### The thickness of a hydrogen-capped film with (10-10) faces at which SiGe (wurtzite) attains a specified ionisation energy

For SiGe (wurtzite), the question is which thickness of a hydrogen-capped film with (10-10) faces yields an ionisation energy of 4.267 eV, within 0.010 eV. The answer is sought through PBEsol calculations performed with VASP. Only the settings 6.8, 10.2, 13.6 and 16.9 Å are accessible to the calculations.

The search begins at 10.2 Å, which gives 4.387 eV. The value exceeds the target, and one run alone does not indicate the direction of change. A second run at 13.6 Å yields 4.310 eV. The direction was correct, though the step was too small. At 16.9 Å, further on, the value is 4.264 eV. This meets the target within the tolerance. The search concludes after three runs.